Using PBE in the unnamed code, we calculate the band gap of candidates from a set of 13 crystals of space group P4/mmm that contain oxygen, one at a time, until one lies within 0.090 eV of 2.124 eV. We start from the formation energy of each candidate, which earlier calculations provide. The table shows the values.

| candidate | formation energy (eV/atom) |
|---|---|
| Sr3HfTi2O9 | −3.1726 |
| Ca4Mn2Al2O11 | −2.5359 |
| Ba2VPO6 | −2.2601 |
| YCd4AsO4 | −1.2356 |
| KLaHf2O6 | −3.2219 |
| SrCaSn2O6 | −2.0953 |
| NaCa2V3O10 | −2.4692 |
| Ca2TiPbO6 | −2.2009 |
| TaSnPb2O6 | −1.6841 |
| YCd4SbO4 | −1.2016 |
| LiTi2BiO6 | −2.3282 |
| SrHfAl2O6 | −2.8735 |
| CaTi2PbO6 | −2.6772 |

Earlier results for crystals of space group P4/mmm that contain oxygen show that those with a higher formation energy mostly have a smaller band gap. We use this to guide the choice.

The first candidate is Ba2VPO6, and its band gap comes out as 0.000 eV. Since the result is too low, the next candidate should have a lower formation energy. We take KLaHf2O6 (−3.2219 eV/atom) and get 3.381 eV. The last two results give a linear estimate of about −2.8643 eV/atom for the formation energy. Of the crystals still left, SrHfAl2O6 is closest at −2.8735 eV/atom. Its result is 2.175 eV. With this result, the crystal we were after has been found.